I wanted to find out which of 11 crystals that contain selenium had a maximum zone-centre phonon frequency without LO shift of 232 cm⁻¹, within 10 cm⁻¹. The candidates were calculated one at a time with PBEsol in VASP. For each candidate, the volume per atom was known from earlier calculations. The values were as follows.

| candidate | volume per atom (Å³) |
|---|---|
| LiAlSe2 (R3m) | 22.786 |
| MgZn3Te2Se2 (P3m1) | 26.222 |
| Pb4TeSe2S (C2/m) | 28.860 |
| CuBiSeO (P4/nmm) | 16.886 |
| Cd2PbSe3 (I-4m2) | 31.515 |
| Rb2SeCl6 (Fm-3m) | 27.509 |
| Sn2Pb3Se3S2 (R3m) | 26.418 |
| MgPb2Se3 (P-3m1) | 25.723 |
| MgZn3Se4 (R3m) | 23.326 |
| Zn3HgSe4 (P3m1) | 23.950 |
| MnCoSe (half-Heusler) | 14.090 |

Since earlier results for crystals that contain selenium mostly paired a larger volume per atom with a lower maximum zone-centre phonon frequency without LO shift, this was used to decide which candidate to try.

The search began with CuBiSeO. Its maximum zone-centre phonon frequency without LO shift came out as 416 cm⁻¹. Because the result was too high, the search turned to a larger volume per atom. Sn2Pb3Se3S2, with a volume per atom of 26.418 Å³, gave 218 cm⁻¹. The last two results, joined by a straight line, pointed to a volume per atom of about 25.744 Å³. The next candidate was therefore MgPb2Se3, with 25.723 Å³, and it gave 226 cm⁻¹. This crystal was therefore the one sought, found after three runs.